Calculations with PBEsol in VASP were used to find the biaxial strain in the (100) plane that brought the density of Ta2Nb3VC6 (C2/m) to 9.787 g/cm³, within 0.020 g/cm³. The runs were limited to 0, +0.75, +1.5 and +2.25 %. No other settings were possible.

First run at 0 %: 9.899 g/cm³.
So far the result was too high. It is known that stretching a crystal usually lowers its density. On that basis +1.5 % was chosen next. It gave 9.657 g/cm³.
A linear estimate placed the target at about +0.69 %. The run was made at +0.75 % instead, as the nearest possible setting, and gave 9.777 g/cm³.
The result lay within the tolerance, so the search stopped there.